Here the task is to find, among 14 crystals that contain cobalt, a crystal whose density is 11.09 g/cm³, with a tolerance of 0.30 g/cm³. Each candidate is calculated separately with PBE, running GPAW 26.7.0. Each candidate comes with a known mean atomic mass, given in this table.

```
candidate          mean atomic mass (u)
TiAlCoRh (P4mm)                      59
Sr2CoIrO6 (I4/m)                     52
CoCuP4 (P-1)                         41
CoNiMo2P2 (P-62m)                    62
Co4SiGe (P-6m2)                      56
CoAgAs4 (P2_1/c)                     78
Co3IrSi3Ge (R3)                      66
Co2NiAg (P4mm)                       71
TaCo6Mo (P4/mmm)                     79
Co3NiSi8 (C2/m)                      38
Co3RhSi4 (R3)                        49
TaCoMo (P3m1)                       112
CaCoO2 (P4/mmm)                      33
AlCo2Mo (Heusler)                    60
```

For crystals that contain cobalt, I know from earlier results that the density mostly rises with the mean atomic mass. Where I need a higher density, I pick a candidate whose mean atomic mass is higher.

1. The first candidate is Co3IrSi3Ge. It gives 9.07 g/cm³.
2. The result is too low. The next candidate should have a higher mean atomic mass, so I take TaCo6Mo, with 79 u, and obtain 11.08 g/cm³.

The result lies within the tolerance of the target, which makes this the crystal I wanted.